We searched for the biaxial strain in the (0001) plane that brought the effective hole mass of Mo2SeS3 (P3m1) to 1.00 mₑ, to within 0.02 mₑ, using LDA calculations in SIESTA. The atomic positions and cells came from an earlier relaxation with PBE+D3(BJ). Only a fixed set of settings was available for the simulations: -3, -1.5, 0 and +1.5 %.

A first calculation at 0 % yielded 0.76 mₑ. That was too low, and a single run could not show which way to go, so a second run followed at +1.5 %. It gave 0.68 mₑ. The change was in the wrong direction, so -1.5 % was tried next and gave 0.85 mₑ. The last two runs, joined by a straight line, pointed to roughly -4.1 %. At -3 %, the closest setting on offer, the result was 1.00 mₑ. That settled it. The result lay within the tolerance, and four runs had been enough.